Task: find the biaxial strain in the (001) plane at which ZrTiO4 (Pmma) has a volume per atom of 12.504 Å³, within 0.020 Å³. The runs use PBEsol in the unnamed code. Runs are possible only at -4.5, -3, -1.5 and 0 %.

The first run is at 0 %. It gives 12.739 Å³.

The value so far is too high. We know that stretching a crystal usually gives it more volume. So the next setting is −1.5 %. It gives 12.613 Å³.

Draw a straight line through the last two results. It meets the target near −2.8 %. So the next run is at −3 %, which gives 12.501 Å³.

This is within the tolerance. The search ends.